# Finding the biaxial strain in the (100) plane that gives Al4Ga3As6P (Cm) the wanted minimum direct gap

At which biaxial strain in the (100) plane does the minimum direct gap of Al4Ga3As6P (Cm) come to 1.728 eV, within 0.030 eV? Calculations with HSE06@PBE in GPAW answer this. All calculations used structures that had been relaxed beforehand with PBE. Calculations can be run only at the following settings: -2, -1, 0, +1 and +2 %.

At 0 %, the first calculation gives 1.928 eV. That is above the target, but one point does not tell which way to go. A run at +1 % gives 1.726 eV. With this result inside the tolerance, the search for 1.728 eV is complete after two runs.